Crystals of space group R3m screened for a prescribed density

From a set of 13 crystals of space group R3m, a crystal with a density of 6.4 g/cm³, allowing a deviation of 0.1 g/cm³, is to be found. Each candidate is calculated individually in UPET at the PET-OMat-S+D3(BJ) level. The following table gives the known mean atomic mass of every candidate.

| candidate | mean atomic mass (u) |
|---|---|
| VBiC2 | 70.99 |
| Al2Ga2BP5 | 35.91 |
| BiSb3Te4S2 | 114.88 |
| Al7GaTe4Se4 | 67.81 |
| AlInP2 | 50.94 |
| Al4GaAs5 | 55.23 |
| Ga4AsP3 | 55.84 |
| Ga4TeSe2S | 74.56 |
| Ga3In2N5 | 50.88 |
| Zn2SeS | 60.45 |
| Zn5Se2S3 | 58.10 |
| Al2Ga2InSb5 | 91.70 |
| Al5BiSb4 | 83.09 |

Earlier results for crystals of space group R3m show that those with a higher mean atomic mass mostly have a higher density. This is used to guide the choice of candidates.

1. For Al2Ga2InSb5, the first candidate, the calculated density is 5.0 g/cm³.
2. The last result falls short of the target. A candidate with a higher mean atomic mass is therefore calculated: BiSb3Te4S2 (114.88 u), which yields 6.4 g/cm³.

With this result inside the tolerance, the crystal is identified as the one sought, after two runs.